Which of the crystals of space group C2/m has the Young's modulus I want?

The aim is a crystal with a Young's modulus of 243 GPa, within 10 GPa, chosen from 14 crystals of space group C2/m. Candidates are calculated one by one with SevenNet-0 in SevenNet 0.13.0.

The table below lists the volume per atom of every candidate, taken from earlier calculations.

| candidate | volume per atom (Å³) |
|---|---|
| KSrFe4As4 | 19.12 |
| Pb6S5O | 26.14 |
| Sr2ZrHfO6 | 14.15 |
| Na3LiH8Cl4O4 | 13.71 |
| YScSi2O7 | 12.55 |
| Sr4IrSbO8 | 15.03 |
| Li2VNiS4 | 15.30 |
| Sc5In2N7 | 11.86 |
| Hf5As5O2 | 17.66 |
| Li3AlGa2S6 | 16.59 |
| Pb6Se5O | 28.65 |
| Ta3Nb2C5 | 11.33 |
| GaInSb2 | 26.27 |
| Zr6CN5 | 12.45 |

For crystals of space group C2/m, I know from earlier results that the Young's modulus mostly falls as the volume per atom rises. Where I need a lower Young's modulus, I pick a candidate whose volume per atom is larger.

The first candidate is Sr4IrSbO8. It gives 108 GPa.

The value falls short, so I look for a smaller volume per atom and pick Ta3Nb2C5, at 11.33 Å³. Its result is 347 GPa.

Drawing a straight line through the two latest points, I expect the target at a volume per atom of about 12.94 Å³. I take YScSi2O7, at 12.55 Å³, the nearest one left, and obtain 151 GPa.

A linear estimate from the last two runs gives a volume per atom of about 11.98 Å³. The closest candidate still available is Sc5In2N7, at 11.86 Å³, and it comes out at 238 GPa.

This is near enough to 243 GPa, and I take this crystal as the one sought.